Among 13 crystals of space group C2/m, the aim was to find one whose maximum zone-centre phonon frequency without LO shift is 240.6 cm⁻¹, give or take 20.0 cm⁻¹. Each candidate was calculated in turn with SevenNet-0, using SevenNet. For each candidate, the mean nearest-neighbour distance is known from earlier work, and I've listed it below.

```
candidate,mean nearest-neighbour distance (Å)
CuAu3Sn4,2.76
Co2NiPdPt2,2.63
TaNb3C2N2,2.20
TaCo2N3,1.98
Zn4SiSnO8,1.92
LuGaO3,1.93
Pb2OF5,2.14
Cu5Pt,2.54
TiTa5C6,2.21
Ti5SnP6,2.50
NaBiO3,2.21
Bi4SbIO4,2.51
LuGaAg2O4,2.08
```

For crystals of space group C2/m, previous results suggest that where the mean nearest-neighbour distance is larger, the maximum zone-centre phonon frequency without LO shift is mostly lower. I let that guide the search. The first candidate was Bi4SbIO4, with a maximum zone-centre phonon frequency without LO shift of 360.0 cm⁻¹. Being above the target, this pointed towards a larger mean nearest-neighbour distance, so I took Co2NiPdPt2 next, with a mean nearest-neighbour distance of 2.63 Å, and got 204.7 cm⁻¹. A linear estimate based on the last two runs points to a mean nearest-neighbour distance of about 2.60 Å, so I took Cu5Pt, whose mean nearest-neighbour distance of 2.54 Å is the nearest remaining. It gave 235.9 cm⁻¹. This crystal fits the target, so no further candidates needed checking.